# The biaxial strain in the (111) plane required for a target density of Si (diamond)

Calculations with spline MEAM in LAMMPS 22 Jul 2025 are used to find the biaxial strain in the (111) plane that brings the density of Si (diamond) to 2.30 g/cm³, within 0.01 g/cm³. Calculations are available only at the following settings: 0, +1.5, +3 and +4.5 %.

Starting at 0 %, the value comes out as 2.33 g/cm³. Because stretching a crystal usually lowers its density and the value so far is too high, +3 % is the setting to try next. It gives 2.24 g/cm³.

A straight line through the two latest runs gives about +1.0 %. Rounded to the nearest setting, +1.5 %, the run yields 2.28 g/cm³. Between the adjacent settings 0 % and +1.5 % the result passes through 2.30 g/cm³, but neither setting gives a value within the tolerance. The best available choice is +1.5 %, at 2.28 g/cm³. The target would be reached at about +0.9 % on a straight line between the two results.

The runs described above are listed below in the order in which they were made.

```json
[
  {"strain (%)": 0, "density (g/cm³)": 2.33},
  {"strain (%)": 3, "density (g/cm³)": 2.24},
  {"strain (%)": 1.5, "density (g/cm³)": 2.28}
]
```